Selecting from crystals that contain arsenic by estimated Vickers hardness

Which of 13 crystals that contain arsenic has an estimated Vickers hardness of 5.2 GPa, within 0.1 GPa? To answer this, we calculate the estimated Vickers hardness with PBE in the unnamed plane-wave code, one candidate at a time. For each candidate, the volume per atom is known from earlier calculations:

| candidate | structure | volume per atom (Å³) |
|---|---|---|
| Al2Ga2Sb3As | Pm | 28.316 |
| AlGaSbAs | Pm | 26.737 |
| Al2In4SbAs3P2 | P1 | 27.270 |
| Al2AsP | Cm | 22.135 |
| Al3GaSbAs2P | Cm | 24.370 |
| Ga4SbAsP2 | Amm2 | 23.731 |
| GaIn3Sb2As2 | Fmm2 | 31.324 |
| In6SbAs2P3 | P31m | 29.027 |
| Ga3As2P | P3m1 | 22.724 |
| GaInAs2 | Amm2 | 26.552 |
| Al3In3Sb2As3P | P31m | 27.967 |
| Ga7Sb3As3P | P1 | 25.723 |
| Ga7Sb3AsP3 | R3 | 24.785 |

In earlier results for crystals that contain arsenic, the volume per atom and the estimated Vickers hardness have mostly moved in opposite directions, so that a larger volume per atom usually means a lower estimated Vickers hardness. We follow this pattern when choosing the next candidate. We begin with AlGaSbAs. Its estimated Vickers hardness comes out as 4.9 GPa. That is too low, so the next candidate should have a smaller volume per atom: GaInAs2, at 26.552 Å³. It gives 4.7 GPa. GaInAs2 does not behave as the rule of thumb predicts, since its result moved away from the target. So other factors besides the volume per atom play a part, and the search continues. As the value falls short of the target, a crystal with a smaller volume per atom is chosen next. This is Ga7Sb3AsP3, at 24.785 Å³, and the result is 5.8 GPa. A straight line through the last two results puts the target at a volume per atom of about 25.749 Å³. Of the remaining candidates, Ga7Sb3As3P comes nearest, with 25.723 Å³, and gives 5.2 GPa. With this result the search ends: this crystal is the one that was looked for.